Searching crystals of space group P3m1 that contain nitrogen for a target minimum direct gap

The task is to find, among 14 crystals of space group P3m1 that contain nitrogen, one with a minimum direct gap of 3.3 eV (within 0.1 eV). Candidates are calculated one by one using r2SCAN+rVV10 in VASP.

Here is the formation energy of each candidate, from earlier calculations.

| candidate | formation energy (eV/atom) |
|---|---|
| GaBN2 | -0.0072 |
| Al4GaInN6 | -1.2412 |
| ScAlGaN3 | -1.3168 |
| YScAlN3 | -1.8038 |
| YGaN2 | -1.0774 |
| YAl4GaN6 | -1.4395 |
| ScAl4GaN6 | -1.5491 |
| Al2GaP2N | -0.6005 |
| Ga2InBN4 | -0.1776 |
| ScAlInN3 | -1.1767 |
| ScGaN2 | -1.2729 |
| GaInN2 | -0.3763 |
| Ga3B5P2N6 | 0.0620 |
| InAlN2 | -0.8280 |

The choice is guided by earlier results for crystals of space group P3m1 that contain nitrogen. There, crystals with a higher formation energy mostly had a smaller minimum direct gap.

First up is ScGaN2, with a minimum direct gap of 2.6 eV.

Since the result is too low, we turn to ScAl4GaN6, which has a lower formation energy (-1.5491 eV/atom). It gives 3.4 eV.

Found it after two runs. The search ends.